For H3C4S2NO (P-1), the aim is a minimum direct gap of 1.531 eV within 0.030 eV. The pressure is varied, and each setting is calculated with HSE06+D3 in VASP. The calculations are restricted to the following settings: 0, 2, 4 and 6 GPa.

We begin at 2 GPa, which yields 1.769 eV. The first value is too high. A run at 4 GPa is needed to establish the direction, and it gives 1.541 eV. The result is close enough to the target of 1.531 eV, and the search stops after two runs.